For K3NbO8 (I-42m), the biaxial strain in the (110) plane is sought at which the in-plane stress equals -0.58 GPa to within 0.09 GPa. The runs were made in UPET 0.3.1 with PET-OMAD-S. For this question, results can be obtained at -2, -1, +1 and +2 % only.

A first run was made at -2 %, giving -1.15 GPa. The result so far is too low. Given that more stretching needs more tensile stress, the appropriate next setting is +1 %, and the value obtained with it is 0.31 GPa.

A linear estimate from the last two runs places the target near -0.8 %. The closest available setting is -1 %, where -0.55 GPa was obtained. As the target is reached within the tolerance, the search is stopped. Three runs were made in all.